We have 11 crystals of space group F-43m, and we want to find one with a minimum direct gap of 1.4 eV, within 0.2 eV. The minimum direct gap is calculated with HSE06@PBE in GPAW, one candidate at a time. The atomic positions and cell shapes come from an earlier relaxation with PBEsol.

For each candidate, the mean atomic mass is already available. The table below lists it.

| candidate | mean atomic mass (u) |
|---|---|
| MgZnAl4O8 | 23.26 |
| MgZnAl4Se8 | 59.24 |
| Al2AsP | 39.96 |
| MgZnAl4S8 | 32.44 |
| GeSn5N8 | 55.59 |
| MgZnAl4Te8 | 87.03 |
| Si5GeN8 | 23.22 |
| CsRbLiInCl6 | 55.28 |
| ZrSiO4 | 30.55 |
| ZrSi5N8 | 24.55 |
| BaSrMgTeO6 | 47.28 |

When we choose among the candidates, a pattern from earlier results helps. In crystals of space group F-43m, those with a higher mean atomic mass mostly have a smaller minimum direct gap.

1. Our first choice is ZrSiO4, and the calculation gives 6.5 eV.
2. Since the value exceeds the target, the next candidate should have a higher mean atomic mass. The calculation for MgZnAl4Te8, whose mean atomic mass is 87.03 u, gives 1.4 eV.

This falls within the tolerance, so the search is complete after two runs, and this crystal is our answer.